Goal: find, among 10 films with (11-20) faces, a crystal with an electron affinity of 3.791 eV, within 0.070 eV. We run HSEsol in the unnamed plane-wave code on one candidate at a time. The atomic positions and cells were relaxed with r2SCAN first. Here is the band gap of each candidate, from earlier calculations:

```
candidate          crystal structure              film  band gap (eV)
HgZnTe2(11-20)                   R3m            11.1 Å           1.56
Cs2O(11-20)                     R-3m            10.3 Å           1.69
In4CdSb4S(11-20)                 R3m             9.1 Å           1.43
In5Sb2AsP2(11-20)                R3m             8.7 Å           1.41
Ga2BSbAs2(11-20)                P3m1             5.8 Å           0.58
Y2GaInN4(11-20)                 R-3m             8.4 Å           1.67
Si3Sn(11-20)                    P3m1  10.0 Å, H-capped           1.67
NaCrS2(11-20)                   R-3m             8.8 Å           1.20
AlInBiAs(11-20)                  R3m            20.1 Å           0.59
Ga4SbAsP2(11-20)                 R3m            10.2 Å           1.16
```

Here's a helpful pattern: among films with (11-20) faces, the band gap and the electron affinity tend to move in opposite directions. A larger band gap mostly means a smaller electron affinity.

We start with Y2GaInN4(11-20), and its electron affinity comes out at 2.604 eV. This is too low. A crystal with a smaller band gap is next. This is NaCrS2(11-20), with a band gap of 1.20 eV. It gives 3.876 eV. Too high. Next is In5Sb2AsP2(11-20), whose band gap is larger at 1.41 eV, and it gives 3.824 eV. This one meets the target of 3.791 eV within the tolerance, which makes it the crystal we were after.